Finding the biaxial strain in the (110) plane that gives Ga2SbAs (P-4m2) the right volume per atom

The question is which biaxial strain in the (110) plane gives Ga2SbAs (P-4m2) a volume per atom of 27.38 Å³, within a tolerance of 0.05 Å³. Each step is a calculation with PBE, carried out in GPAW 26.7.0. Runs are available at -1.6, -0.8, 0, +0.8 and +1.6 % and at no other settings.

A first calculation at 0 % yields 26.92 Å³.

It is known that stretching a crystal usually gives it more volume. Since the value found so far is too low, the search shifts accordingly to +1.6 %, where the result is 27.39 Å³. This result is close enough to the target of 27.38 Å³, and the search stops.